Which of 12 crystals that contain gallium has an effective hole mass of 1.2 mₑ, within 0.1 mₑ? The effective hole mass is calculated for one candidate at a time with LDA in VASP. The structures used here come from an earlier relaxation with PBEsol.

For each candidate, the minimum direct gap is already known from previous calculations. The table below shows these values.

| candidate | minimum direct gap (eV) |
|---|---|
| GaIn6P7 (R3m) | 0.36 |
| AlGa4InP6 (R3) | 1.16 |
| AlGa2InS6 (R3) | 1.13 |
| Ga5CuS8 (P-42m) | 1.04 |
| AlGa3In2N6 (P31m) | 1.28 |
| Ga2HgSe2 (C2/m) | 0.91 |
| Ga4InP5 (R3m) | 1.01 |
| ZnAl3GaCdO8 (R3m) | 2.88 |
| Al6GaP7 (R3m) | 2.05 |
| La2AlGaO6 (I4/m) | 3.62 |
| Al3GaO6 (Cm) | 4.10 |
| AlGaIn2O6 (R3) | 2.30 |

In earlier results for crystals that contain gallium, the minimum direct gap and the effective hole mass mostly rise together, so a larger minimum direct gap points to a larger effective hole mass. This rule informs the choice. For ZnAl3GaCdO8, the first candidate, the calculation yields 1.0 mₑ. The next candidate, La2AlGaO6, has a larger minimum direct gap of 3.62 eV, since the last result was too low. It gives 1.2 mₑ. The result falls within the tolerance around the target. This crystal is therefore the one looked for, found after two runs.